# Which of the crystals of space group P1 has the wanted formation energy

The search covers 11 crystals of space group P1. Goal: a formation energy of −1.21 eV/atom, within 0.04 eV/atom. Each candidate is run separately with rev-vdW-DF2 in VASP.

Known from earlier calculations, the volume per atom values of the candidates are as follows.

```
candidate     volume per atom (Å³)
Sn8Se5S3                     26.24
Sn3Sb6Te7Se5                 30.37
HfW2MoSe8                    21.15
Ge4Sn4Se7S                   25.12
P8Se11S                      24.06
P8Se11O                      23.63
GeSnSe2S2                    27.54
Si2Sb2Te3S3                  28.13
SnPb2O4                      18.15
TaNbS4                       19.27
Si2Sb2TeS5                   24.93
```

Among crystals of space group P1, those with a larger volume per atom mostly have a higher formation energy, according to earlier results. The choice follows that.

Ge4Sn4Se7S comes first, with a formation energy of −0.37 eV/atom. To bring the value down, the next candidate has a smaller volume per atom: SnPb2O4 (18.15 Å³). It returns −1.33 eV/atom. Linear estimate from the last two results: a volume per atom near 19.02 Å³. Of the remaining candidates, TaNbS4, at 19.27 Å³, comes nearest. Result: −1.21 eV/atom. This is the crystal that was looked for.